The task in this entry is to find the biaxial strain in the (001) plane at which the minimum direct gap of SiO2 (I4/mmm) comes to 7.102 eV, with a tolerance of 0.005 eV. I use HSE06@PBE in GPAW. The structures used here had been relaxed beforehand with r2SCAN, not with the method of the calculations themselves. The available settings are limited to 0, +0.5, +1 and +1.5 %. No other settings can be run.

The first run, at 0 %, gives 7.195 eV. I began at an extreme setting, and the value came out too high. That leaves the settings on a single side, and of these I take +0.5 % next. The result is 7.181 eV. I keep going the same way, to +1 %, since the last step did not go far enough. It yields 7.144 eV. A linear estimate from the last two runs puts the target near +1.57 %. I run at +1.5 %, the closest available setting, and get 7.101 eV. This meets the target of 7.102 eV within the tolerance, so no further run is needed.